**Search over pressure for a target lattice parameter c in Ta2Co3Mo3 (Amm2)**

For Ta2Co3Mo3 (Amm2), we searched for the pressure at which the lattice parameter c equals 9.68 Å to within 0.01 Å, using EAM as implemented in LAMMPS 22 Jul 2025. Runs could be performed only at 0, 3, 6 and 9 GPa.

Starting at 0 GPa, we obtain 9.82 Å. Our value is too high. We know that pressure usually shortens the lattice parameters, so the next setting to try is 6 GPa, and it yields 9.68 Å. That result lies within the tolerance, so the search stops after two runs.